The aim was to identify, among 17 crystals that contain aluminium, a crystal whose shear modulus is 45 GPa to within 4 GPa, with each candidate calculated in turn by PET-OMat-S in UPET.

For each candidate, the table below gives the formation energy obtained in earlier calculations.

| candidate | structure | formation energy (eV/atom) |
|---|---|---|
| Al2Ga3In3P8 | C2 | −0.392 |
| GaAlAs2 | P3m1 | −0.402 |
| TiMnAlPt | F-43m | −0.721 |
| Al2AsP | Pm | −0.547 |
| MnAl2Si | P6_3/mmc | −0.280 |
| Sc3AlIn2N6 | Cm | −1.027 |
| Al5InAs3P3 | Cm | −0.486 |
| TiAl6Mo | C2/m | −0.361 |
| Al2NiCu5 | Pn-3m | −0.221 |
| AlSb | Pa-3 | −0.036 |
| Al3InCu2Au2Te8 | C2 | −0.302 |
| AlCuPt | Imm2 | −0.604 |
| Y3Sc4AlN8 | Pm | −1.705 |
| Nb3AlCu2 | P4/mmm | −0.051 |
| Al3InSb3As | R3m | −0.181 |
| Al5Ga6InSb9As3 | Cm | −0.189 |
| Al5NiCuRu3 | Pm | −0.638 |

Since earlier results for crystals that contain aluminium show that a higher formation energy mostly goes with a lower shear modulus, the candidates are chosen with this in mind.

We began with Al3InCu2Au2Te8, whose shear modulus comes out as 19 GPa. With the result below the target, we turned to AlCuPt, whose formation energy of −0.604 eV/atom is lower, and found 56 GPa. A linear estimate from the last two results places the target near a formation energy of −0.514 eV/atom. The closest remaining candidate is Al5InAs3P3, with −0.486 eV/atom. It gives 40 GPa. On a linear estimate, the target should be met at a formation energy near −0.523 eV/atom. Al2AsP, with a formation energy of −0.547 eV/atom, is the nearest of the remaining crystals and gives 43 GPa. As this value agrees with 45 GPa within the tolerance, this is the crystal sought, and the search ends here.